### Screening crystals of four elements by effective hole mass

Using r2SCAN in VASP, I calculated the effective hole mass for one candidate at a time, to find which of 11 crystals of four elements reaches 3.5 mₑ within 0.1 mₑ. The crystal structures had been relaxed beforehand with PBE. From earlier calculations, the minimum direct gap of every candidate is already known. The values are as follows.

| candidate | structure | minimum direct gap (eV) |
|---|---|---|
| Zn2AlCuSe4 | I-42m | 1.3 |
| GePb4Te2Se3 | Cm | 0.7 |
| HfTiPb2O6 | Fm-3m | 3.0 |
| MgZn3CdS5 | R3m | 2.1 |
| CaLi3MnN3 | R-3 | 1.5 |
| AlInSbP | P3m1 | 0.3 |
| Al3GaInN5 | R3m | 1.6 |
| LaTa2AlSe8 | C2 | 0.7 |
| SrMoGeO6 | P312 | 2.3 |
| Cs2BiAsO4 | C2 | 2.7 |
| SiGe2SnO8 | Pmmm | 1.8 |

For crystals of four elements, earlier results indicate that the effective hole mass is mostly larger where the minimum direct gap is larger. The choice of candidates followed this.

The first calculation, for Al3GaInN5, gave 0.7 mₑ.

That is too low, so I took a crystal with a larger minimum direct gap next: Cs2BiAsO4, with a minimum direct gap of 2.7 eV. It gave 3.5 mₑ.

This crystal is therefore the one sought, found after two runs.